I sought the biaxial strain in its plane at which the mean nearest-neighbour distance of PtSe2 (single layer) reaches 2.548 Å within 0.002 Å, using PBE calculations in GPAW. Calculations can be carried out only at the following settings: 0, +1.2, +2.4 and +4.8 %.

I began at 0 % and obtained 2.529 Å. The value obtained so far was too low. Since stretching a crystal usually moves its atoms apart, I chose +1.2 % as the next setting, which gave 2.539 Å.

The last two runs, joined by a straight line, point to about +2.3 %. At +2.4 %, the closest available setting, I obtained 2.549 Å. This is close enough to 2.548 Å to fall within the tolerance, so no further runs were needed.